Calculations with LDA in SIESTA were used to find at which biaxial strain in the (001) plane the mean nearest-neighbour distance of Sr2AsF (P4/mmm) came to 2.583 Å, within 0.003 Å. Runs were possible only at -3, -2, -1 and 0 %.

At 0 %, the first result was 2.652 Å. At this point the result was too high. It is known that stretching a crystal usually moves its atoms apart, so the search moved to −2 %. This gave 2.607 Å.

A linear estimate from the last two runs put the target at about −3.1 %, so the next run was at −3 %, the closest setting available. It gave 2.585 Å. Since this lay within the tolerance, the search was complete.